**Finding the right ionisation energy among films that contain cadmium**

We looked among 14 films that contain cadmium for one whose ionisation energy came to 6.79 eV, within 0.10 eV, calculating one candidate after another with HSE06@PBE in GPAW. The atomic positions and cells came from an earlier relaxation with r2SCAN. Earlier calculations had already given the band gap of each candidate, as listed below.

```
candidate	crystal structure	film	band gap (eV)
BaCd2As2(10-11)	P-3m1	13.9 Å	0.919
CdSe(10-10)	wurtzite	3.7 Å	2.525
CdZnS2(11-20)	P3m1	5.9 Å	3.265
CdSnP2(110)	I-42d	8.3 Å	1.569
Cd2SeS(10-10)	P6_3mc	3.7 Å	2.501
BaCdSbF(100)	P4/nmm	9.1 Å	1.287
Mg3ZnCd2Te6(010)	Cm	13.6 Å	2.487
CdPbSeS(11-20)	P3m1	6.1 Å	1.759
BaCd2P2(11-20)	P-3m1	6.7 Å	1.119
MgCdS2(11-20)	P3m1	4.1 Å	3.907
CdS(10-10)	wurtzite	10.7 Å	2.324
Cd3TeSe2(110)	Cmc2_1	4.3 Å	2.921
ZnCdSeS(010)	Pmc2_1	14.1 Å	2.266
ZnCd2Se2S(100)	I-4m2	4.2 Å	2.864
```

Earlier results for films that contain cadmium showed that those with a larger band gap mostly had a higher ionisation energy, and this guided the choice. The first candidate was Cd3TeSe2(110), with an ionisation energy of 6.32 eV. The result fell short, so a crystal with a larger band gap came next. CdZnS2(11-20), at 3.265 eV, gave 6.84 eV. This was the crystal in question, since its value lay within the tolerance of the target.